## Band gap of Na2Se (antifluorite) as a function of biaxial strain in the (111) plane

At which biaxial strain in the (111) plane does Na2Se (antifluorite) attain a band gap of 2.123 eV, to within 0.004 eV? This was determined from PBE+D3(BJ) calculations performed with VASP. Calculations are available only at the following settings: -0.5, 0, +0.5 and +1 %.

An initial calculation at 0 % yields 2.198 eV. The result is too high. Because one run does not reveal the trend, a further calculation at +1 % was carried out, giving 2.123 eV. The tolerance is thus satisfied, and the search terminates after two runs.